Screening crystals that contain sodium by band gap

In this exercise, the band gap of 9 crystals that contain sodium is calculated one at a time with SCAN in VASP 6.6.1 until one comes within 0.1 eV of 3.0 eV. Before these calculations, the structures had been relaxed with another method, PBEsol. For every candidate, the mean atomic mass is already available:

```json
[
  {"candidate": "Na3LiV4O12", "structure": "C2", "mean atomic mass (u)": 23.58},
  {"candidate": "Na2Zn2S3", "structure": "P2_1/c", "mean atomic mass (u)": 38.99},
  {"candidate": "NaF", "structure": "rock salt", "mean atomic mass (u)": 20.99},
  {"candidate": "NaBr", "structure": "rock salt", "mean atomic mass (u)": 51.45},
  {"candidate": "Na3LiBr4", "structure": "Pm-3m", "mean atomic mass (u)": 49.44},
  {"candidate": "NaInSi2O6", "structure": "C2/c", "mean atomic mass (u)": 29.00},
  {"candidate": "Na2ZrMoO6", "structure": "R3", "mean atomic mass (u)": 32.91},
  {"candidate": "NaAu2", "structure": "cubic Laves", "mean atomic mass (u)": 138.98},
  {"candidate": "NaLiAg6I8", "structure": "F-43m", "mean atomic mass (u)": 105.77}
]
```

Earlier results for crystals that contain sodium show that those with a higher mean atomic mass mostly have a smaller band gap, and this guides the choice.

We start with Na2ZrMoO6. Its band gap comes out as 2.4 eV.

Since the result is too low, we pick a crystal with a lower mean atomic mass, namely NaF (20.99 u), and get 7.0 eV.

Next, a linear estimate from the last two results gives a mean atomic mass of about 31.36 u, so NaInSi2O6 (29.00 u) is calculated. It gives 4.3 eV.

After three runs, the search stops without a match. The results so far and the rule behind the search say that the wanted crystal should have a mean atomic mass between 29.00 u and 32.91 u. None of the untried candidates falls in that range. The closest result was that of Na2ZrMoO6, with 2.4 eV.